Calculations with evGW@r2SCAN in VASP were run on 11 crystals of three elements, one at a time, to find one whose band gap reached 2.592 eV within 0.200 eV. Before these runs, the structures had been relaxed using r2SCAN. Listed below is the mean atomic mass of each candidate, known in advance.

```
candidate,structure,mean atomic mass (u)
CaWSe4,I4_1/a,90.0
Pb2SeS,R-3m,131.4
Nb2MoO8,Cmm2,37.3
In6BSb7,R3,110.9
Si3GeO8,Pmmm,23.7
Hf3GeO8,Pmmm,61.3
GeSn3O8,Pmmm,46.4
TiSnS4,P-4m2,49.1
HfSnS4,P-4m2,70.9
AlB2N3,Imm2,15.1
Al3As2N,I-4m2,40.8
```

Earlier results for crystals of three elements showed that those with a higher mean atomic mass mostly had a smaller band gap. This guided the choice of candidates.

First candidate: Si3GeO8. Its band gap came out as 7.831 eV.

Too high, so a crystal with a higher mean atomic mass was taken next: In6BSb7 (mean atomic mass 110.9 u). It gave 0.273 eV.

A linear estimate gave a mean atomic mass of about 84.1 u for the target. Among the remaining crystals, CaWSe4 (90.0 u) came nearest. It gave 1.706 eV.

From a straight line through the last two points, the target lay at a mean atomic mass of about 77.1 u. HfSnS4, at 70.9 u, was the closest match left, and it gave 2.390 eV.

Linear estimate from the last two results: target at a mean atomic mass of about 65.3 u. Closest remaining candidate was Hf3GeO8 (61.3 u). Result: 4.079 eV.

Stopped the search after five runs. The results and the search rule placed the mean atomic mass of the wanted crystal between 61.3 u and 70.9 u. No remaining candidate had a mean atomic mass in that range. The closest was HfSnS4, with 2.390 eV.